Here we search for the biaxial strain in the (001) plane at which the density of GaP (zinc blende) equals 4.093 g/cm³ to within 0.010 g/cm³, using PBEsol in Quantum ESPRESSO. The workflow supports runs at -1.5, 0, +1.5 and +3 % and at no other settings.

Our first run is at 0 % and gives 4.159 g/cm³. With the value too high at this point, the physics helps: stretching a crystal usually lowers its density. Following that, the next setting is +1.5 %, which gave 4.099 g/cm³. That is inside the tolerance for a target of 4.093 g/cm³, so we stop after two runs.